# Finding a crystal with a given heat capacity at 300 K among crystals of space group Pm-3m

Calculations with PBEsol in VASP are used to search 12 crystals of space group Pm-3m. The target is a heat capacity at 300 K of 23.17 J/(K·mol of atoms), with a tolerance of 0.30 J/(K·mol of atoms). One candidate is calculated at a time. For each candidate, the volume per atom has already been calculated. We collect these values here.

| candidate | volume per atom (Å³) |
|---|---|
| Ta3NbC4 | 10.97 |
| RbK3I4 | 44.67 |
| Rb4I3Br | 46.75 |
| LaRh3B | 15.07 |
| K4HF3 | 19.22 |
| K8SeS3 | 33.94 |
| K4I3Br | 41.40 |
| Sc3AlC | 17.88 |
| Ca3CdO4 | 13.44 |
| TiNb3H8 | 7.50 |
| Na4I3Br | 31.15 |
| La4PTe3 | 31.19 |

For crystals of space group Pm-3m, earlier results indicate that the volume per atom and the heat capacity at 300 K tend to rise together. This informs which candidate to try.

First, RbK3I4 is calculated. Its heat capacity at 300 K is 26.21 J/(K·mol of atoms).

The result lies above the target. We therefore turn to a crystal with a smaller volume per atom: K8SeS3, at 33.94 Å³. Its value is 24.98 J/(K·mol of atoms).

On a linear estimate, the target corresponds to a volume per atom of about 18.15 Å³. The nearest remaining candidate is Sc3AlC, with a volume per atom of 17.88 Å³. It yields 21.70 J/(K·mol of atoms).

Too low. We move to a larger volume per atom and select K4HF3, with 19.22 Å³. There the value is 23.25 J/(K·mol of atoms).

With this result the target is met. The search ends here.